For Si3Ge3PbC (R3m), the pressure was varied to bring the lattice parameter c to 9.6061 Å, within 0.0100 Å. Each run was a PBEsol calculation in GPAW 26.7.0. The only settings at which runs could be carried out were 0, 1.5, 3 and 6 GPa.

A first run was made at 3 GPa. It gave 9.4981 Å. At this point the value was too low. From physics, pressure usually shortens the lattice parameters. Following this, 1.5 GPa was run next and gave 9.5495 Å. A linear estimate from the last two runs put the target at about −0.2 GPa. The closest setting available was 0 GPa, and the run there gave 9.6049 Å. As this was close enough to 9.6061 Å, the search was finished.

The runs were recorded in the table below in the same order as they were made.

```
pressure (GPa)	c (Å)
3	9.4981
1.5	9.5495
0	9.6049
```